Which biaxial strain in the (010) plane gives AlGaCd3SnO8 (Cm) a minimum direct gap of 0.76 eV, within 0.02 eV? Runs with PBE in VASP settle it. Calculations can be done at -2, -1, 0, +1 and +2 % and at no other setting.

At 0 % the result is 0.69 eV. This falls short of the target. To find the direction, a second run is made at +2 %. The result is 0.52 eV. A straight line through the two latest runs points to about -0.8 %. The run at -1 %, closest to it, gives 0.77 eV. The result lies within the tolerance, so no further run is needed.